**Screening crystals that contain sodium for a target band gap**

Among 14 crystals that contain sodium, we seek one with a band gap of 3.5 eV ± 0.2 eV, computing candidates in turn with HSE06@PBE using GPAW. The underlying crystal structures were obtained by relaxation with r2SCAN.

Already known for all candidates is the mean atomic mass, shown below.

```
candidate              mean atomic mass (u)
Na6B2Se5S (P1)                         41.9
Na3BiO4 (I-42m)                        42.7
Rb3NaH4 (Fmm2)                         35.4
Na4Br3Cl (Pm-3m)                       45.9
NaNO3 (R-3c)                           17.0
NaBiS2 (I4_1/amd)                      74.0
NaCO2 (P2_1/c)                         16.7
NaH (rock salt)                        12.0
NaZr2BiO6 (R3)                         51.0
RbNaSe (half-Heusler)                  62.5
NaLuS2 (R-3m)                          65.5
Na2SO4 (Fddd)                          20.3
Na3BSe2S (Cc)                          38.5
NaLiSe2 (P6_3/mmc)                     47.0
```

The choice is guided by earlier results for crystals that contain sodium: those with a higher mean atomic mass mostly have a smaller band gap.

The first candidate, NaLiSe2, gives 1.2 eV.

The value is too low. Na2SO4, with a lower mean atomic mass (20.3 u), gives 7.2 eV.

A straight line through the last two results puts the target at a mean atomic mass of about 36.8 u. Of the remaining candidates, Rb3NaH4 (35.4 u) comes nearest and gives 3.6 eV.

With this result, the crystal matching 3.5 eV is found.